Goal: among 12 crystals that contain gallium, a crystal with a volume per atom of 28.661 Å³ (within 0.800 Å³). Each candidate was run singly with MS-PBEl in VASP. Candidates, with their mean atomic mass already known:

| candidate | structure | mean atomic mass (u) |
|---|---|---|
| GaHgTe2 | I4/mcm | 131.38 |
| Ga2O3 | R-3c | 37.49 |
| Hf2GaC | R-3m | 109.68 |
| GaSb | zinc blende | 95.74 |
| Li3Al2GaO6 | Cm | 20.04 |
| GaInTe2 | I4/mcm | 109.94 |
| Ga4Sb3P | P-43m | 84.39 |
| GaAgSe2 | I-42d | 83.88 |
| Ti2GaC | R-3m | 44.37 |
| GaB2Sb3 | Imm2 | 76.10 |
| V3Ga2WC2 | P3m1 | 62.52 |
| Ga2SbP | P-4m2 | 73.05 |

The next candidate was chosen using earlier results for crystals that contain gallium, in which a higher mean atomic mass mostly came with a larger volume per atom.

The search began with Hf2GaC. Result: 16.028 Å³. Since the value was too low, the next candidate needed a higher mean atomic mass. GaHgTe2, at 131.38 u, was run and gave 28.877 Å³. Its result lay within the tolerance, so this was the crystal looked for. The search ended after two runs.